Using Stillinger-Weber in LAMMPS 22 Jul 2025, we look for the strain along [100] under uniaxial stress at which the mean nearest-neighbour distance of ZnCdHgSe3 (Imm2) equals 2.5373 Å to within 0.0005 Å. For this question the available settings are -2.25, -1.5, -0.75 and 0 %. Intermediate values cannot be run.

The first run, at −1.5 %, gives 2.5406 Å. The result so far is too high, and stretching a crystal usually moves its atoms apart. On that basis the search continues with −2.25 %, which returns 2.5373 Å. The result lies within the tolerance, which completes the search after two runs.